**A search over crystals that contain aluminium for a chosen value of maximum zone-centre phonon frequency without LO shift**

Among 10 crystals that contain aluminium, we look for one with a maximum zone-centre phonon frequency without LO shift of 307 cm⁻¹, within 5 cm⁻¹. The maximum zone-centre phonon frequency without LO shift is calculated with PET-OMat-S+D3(BJ) in UPET for one candidate after another.

Earlier calculations have already provided the volume per atom for all candidates. They are collected in the following table.

```
candidate  structure  volume per atom (Å³)
Al5AgS8        F-43m                  18.2
Al5CuS8        F-43m                  17.3
ZnAlCuSe3         Cm                  21.8
Al2AgAuS4     P222_1                  20.7
InAlSb2        P-4m2                  31.9
Al2GaSbP2      I-4m2                  22.9
Al5As2P3         R3m                  21.2
Al2InBSb4         Pm                  27.3
Al2InAs2N      I-4m2                  19.0
AlB2SbP2        P3m1                  16.5
```

We let earlier results for crystals that contain aluminium guide the choice. In those, a larger volume per atom mostly came with a lower maximum zone-centre phonon frequency without LO shift.

1. The search opens with ZnAlCuSe3. Its maximum zone-centre phonon frequency without LO shift is 384 cm⁻¹.
2. Since we are above the target, we choose a crystal with a larger volume per atom. Al2InBSb4, at 27.3 Å³, gives 502 cm⁻¹.
3. Contrary to the rule of thumb, Al2InBSb4 took us further from the target. The volume per atom is evidently not the only factor, so we carry on. Since we are above the target, we choose a crystal with a larger volume per atom. InAlSb2, at 31.9 Å³, gives 308 cm⁻¹.

This value is within the tolerance, so this crystal is the one we wanted.